# The lattice parameter c of AlBPN (P-6m2) as a function of pressure

In this example, runs with PBEsol+D3(BJ) in GPAW are made at different settings of pressure until the lattice parameter c of AlBPN (P-6m2) lies within 0.030 Å of 6.422 Å. For this question, the available settings are 0, 1, 2 and 4 GPa only.

The first run, at 0 GPa, gives 6.635 Å. So far the value is too high. It is known that pressure usually shortens the lattice parameters. The search therefore moves to 2 GPa, with the result 6.276 Å.

A straight line through the last two runs reaches the target at about 1.2 GPa. The nearest available setting is 1 GPa, which gives 6.432 Å. This meets the target of 6.422 Å within the tolerance. The search is complete.

The following table gives the runs in the sequence in which they were carried out.

<table>
<tr><th>pressure (GPa)</th><th>c (Å)</th></tr>
<tr><td>0</td><td>6.635</td></tr>
<tr><td>2</td><td>6.276</td></tr>
<tr><td>1</td><td>6.432</td></tr>
</table>